Picking, from crystals that contain vanadium, a crystal with a chosen bulk modulus

Using SevenNet and SevenNet-l3i5, the bulk modulus of 8 crystals that contain vanadium is calculated candidate by candidate until one reaches 183.9 GPa within 4.0 GPa.

For each candidate, the volume per atom from earlier calculations is listed here.

```
candidate          volume per atom (Å³)
V6NiSi (Pm-3)                    12.789
HfVNi2 (P4/mmm)                  14.174
Ta2VN3 (R32)                     10.375
ZrVC (R3m)                       13.963
HfV2MoN4 (P2/m)                   9.971
HfTiV2O8 (Immm)                  10.982
Ta4V2C3N3 (P-62m)                10.426
V12AlSn3 (Fm-3)                  14.983
```

Earlier results for crystals that contain vanadium show that those with a larger volume per atom mostly have a lower bulk modulus. This guides the choice of the next candidate.

Starting with Ta2VN3, the calculation gives a bulk modulus of 256.5 GPa.

Too high, then. Next is ZrVC, whose volume per atom of 13.963 Å³ is larger, and it yields 151.3 GPa.

Drawing a straight line through the last two points suggests a volume per atom of roughly 12.851 Å³. We take V6NiSi, with 12.789 Å³, and obtain 182.8 GPa.

Since this crystal meets the target, the search is complete after three runs.